At which share of Se replaced by Te does the band gap of GaSe (single layer) come to 1.999 eV, within 0.030 eV? Calculations with PBEsol, run in GPAW 26.7.0, are used to answer this. Runs can be performed at the following settings only: 0, 16.7, 50, 83.3 and 100 %.

A first run at 50 % gives 1.854 eV. This lies below the target. For a second point, the run at 16.7 % gives 2.003 eV. This is within the tolerance of the target, and the search ends.